The question is at which share of Hf replaced by Sn the formation energy of ZrHf3Se8 (single layer) reaches −0.5595 eV/atom, within 0.0400 eV/atom, and PBE calculations in VASP are used to find it. The calculations can only be done at 0, 33.3, 66.7 and 100 %, not at values in between.

The first run, at 0 %, gives −1.3481 eV/atom. The first run used the setting at the very end of the range, and its result was too low, so the search continued with the settings on the only side left, beginning with 33.3 %. It gave −1.0588 eV/atom. A straight line through the last two runs reaches the target at about 91 %. The nearest available setting is 100 %, which gives −0.5419 eV/atom. This is close enough to the target of −0.5595 eV/atom, and the search ends after three runs.